**Volume per atom across crystals of space group I4/mmm: finding a match to the target**

Out of 8 crystals of space group I4/mmm, which one has a volume per atom of 16.84 Å³ within 0.30 Å³? Candidates are calculated one at a time with PBEsol in the unnamed plane-wave code to answer this.

Below are the candidates together with their mean atomic mass, which is known already.

| candidate | mean atomic mass (u) |
|---|---|
| LaIr2Si2 | 115.9 |
| Ni4Sn2BiSb | 100.4 |
| LaMg2Zn2 | 63.7 |
| Ti4CN2 | 33.1 |
| TaNbGe | 115.5 |
| Ca2SiO4 | 24.6 |
| LaCo2B2 | 55.7 |
| Nb2W | 123.2 |

Since earlier results for crystals of space group I4/mmm show that a higher mean atomic mass mostly comes with a larger volume per atom, that relation is used to decide which candidate to try.

1. The first candidate is LaIr2Si2, and its volume per atom comes out at 17.23 Å³.
2. Being too high, this calls for a candidate with a mean atomic mass that is lower. TaNbGe, at 115.5 u, gives 16.97 Å³.

Since this meets the target value 16.84 Å³, the search is finished.